## Finding the pressure that gives Ba2MgWO6 (Fm-3m) a chosen lattice thermal conductivity at 300 K

Our target is a lattice thermal conductivity at 300 K of 9.2 W/(m K) for Ba2MgWO6 (Fm-3m), within 0.2 W/(m K). We vary the pressure and calculate each setting with PBEsol in Quantum ESPRESSO 7.5. Runs are available at 0, 2.5, 5 and 10 GPa and at no other setting, so the answer must be one of these.

At 0 GPa, our first run yields 6.3 W/(m K). Our first choice is the setting at one end of the range, and the result is too low. Only one side is left to search. We continue with 2.5 GPa, which gives 7.1 W/(m K).

The last two runs, joined by a straight line, put the target at about 9.1 GPa. We take 10 GPa as the nearest setting and find 9.3 W/(m K). We are now within the tolerance, so no further run is needed. The search takes three runs in total.